Al3InP4 (P-43m): dependence of the uniaxial stress on strain along [001] under uniaxial stress

Calculations with PBEsol in VASP were used to find the strain along [001] under uniaxial stress that brings the uniaxial stress of Al3InP4 (P-43m) to 0.380 GPa within 0.080 GPa. Within this data set, the setting takes the values -1, -0.5, +0.5 and +1 % only.

A first run was made at -1 %. It gives -0.730 GPa. Because more stretching needs more tensile stress and the present value is too low, setting -0.5 % was taken next. It gave -0.370 GPa. The last two results, connected by a straight line, meet the target at about +0.54 %. At +0.5 %, the closest available setting, the result is 0.380 GPa. The result agrees with the target of 0.380 GPa within the tolerance, so no further runs were made.